### Tuning Bi2Te2S (single layer) to a chosen ionisation energy by varying the biaxial strain in its plane

Our aim is an ionisation energy of 5.669 eV for Bi2Te2S (single layer), within 0.010 eV. The setting to vary is the biaxial strain in its plane, and each run is a PBE+D4 calculation in VASP 6.6.1. Runs can be done at 0, +1, +2 and +4 %, but not at any setting in between or beyond.

Our starting point is 0 %, which gives 5.376 eV.
The first run used the setting at one end of the range, and its value came out too low. That leaves only settings on one side, so the next run uses +2 %. It gives 5.591 eV.
The direction was right, but the step fell short. Continuing to +4 % gives 5.666 eV.
That meets the target of 5.669 eV. The search is complete after three runs.